### Screening crystals that contain rhenium for a target shear modulus

Among 8 crystals that contain rhenium, one is wanted with a shear modulus of 122 GPa, give or take 7 GPa. The shear modulus comes from PBEsol calculations in Quantum ESPRESSO, run for one candidate at a time.

Earlier calculations already give the formation energy for every candidate, as listed here.

| candidate | structure | formation energy (eV/atom) |
|---|---|---|
| LiRePb2O6 | Fm-3m | -1.5561 |
| NaReO4 | I4_1/a | -1.8525 |
| TaRe2 | CdI2 type | -0.0420 |
| VRe | CsCl type | -0.3554 |
| ReTeS | F-43m | -0.4149 |
| OsRe7 | P-6m2 | -0.0303 |
| Os7Re | P-6m2 | -0.0487 |
| V2ReW | Heusler | -0.2524 |

In earlier results for crystals that contain rhenium, the ones with a higher formation energy mostly had a higher shear modulus as well. This serves as a guide for the search.

Starting with ReTeS, the calculation gives 46 GPa. That is below the target. Next comes OsRe7, with a higher formation energy of -0.0303 eV/atom, and it gives 207 GPa. A linear estimate from the last two results points to a formation energy of about -0.2333 eV/atom. V2ReW, at -0.2524 eV/atom, is the nearest of those left, and its result is 125 GPa. That matches 122 GPa within the tolerance, so this crystal is the one sought, found after three runs.